Here I looked for the biaxial strain in the (001) plane that gives AlB2N3 (Cm) a mean nearest-neighbour distance of 1.496 Å, allowing a deviation of 0.002 Å. All runs used LDA in SIESTA 5.4.2. Since the calculations can only be done at -2.4, -1.2, 0, +1.2 and +2.4 %, the question really comes down to which of these settings gets closest.

A first run at +1.2 % gives 1.528 Å. The current result is too high, and stretching a crystal usually moves its atoms apart. Putting those two together, the next setting to try was 0 %. It gave 1.516 Å. Drawing a straight line through the last two results puts the target at roughly -2.0 %. The closest setting I could use is -2.4 %, and it gives 1.497 Å. Since this is within the tolerance, the search is finished, with three runs in total.